Calculations with PBE+D3(BJ) in the unnamed code are used to find, among 13 point defects in crystals that contain molybdenum, a crystal whose change in volume per atom equals -0.7 % to within 0.1 %. Only one candidate is calculated at a time.

Values of distance to the site's neighbours from earlier calculations are given below for all candidates.

```
candidate	crystal structure	defect	mean distance to neighbours (Å)
Mo2TeSe3	P3m1	Sb-doped, −1.5% biaxial strain in the (0001) plane, cell of 54 atoms	2.73
WMoS4	P-6m2	25% Sc, −0.5% biaxial strain in the (0001) plane	2.46
VMo3S8	Imm2	Nb-doped, cell of 24 atoms	2.43
ReWMo2Se8	Imm2	12.5% P	2.42
Nb2WMoS8	Pmm2	Sb-doped, cell of 48 atoms	2.57
NbWMo2S8	Pm	As-doped, cell of 36 atoms	2.54
NbMoS4	P-6m2	Sb-doped, +3% biaxial strain in the (0001) plane, cell of 24 atoms	2.61
NbW2MoS8	Pmm2	As-doped, cell of 48 atoms	2.55
Mo4Te3S5	P3m1	Se-doped, cell of 48 atoms	2.55
VMoTeS3	P3m1	Cr-doped, cell of 24 atoms	2.30
TaMoTeS3	P3m1	V-doped, cell of 24 atoms	2.40
NbMo3Se8	P-6m2	Sc-doped, cell of 48 atoms	2.62
NbMo3S8	Pmm2	3.12% P	2.43
```

Earlier results for point defects in crystals that contain molybdenum show that those with a larger distance to the site's neighbours mostly have a larger change in volume per atom. This was used to guide the choice of candidates.

The first candidate is Sc-doped NbMo3Se8, for which a change in volume per atom of 0.9 % is obtained. As the value exceeds the target, a candidate with a smaller distance to the site's neighbours is chosen, namely As-doped NbWMo2S8 (2.54 Å), which yields -0.5 %. With the result above the target, WMoS4 with 25% Sc is selected next for its smaller distance to the site's neighbours of 2.46 Å. This yields -0.6 %. This is within the tolerance of the target, -0.7 %, and this crystal is therefore identified as the one sought. The search ended after three runs.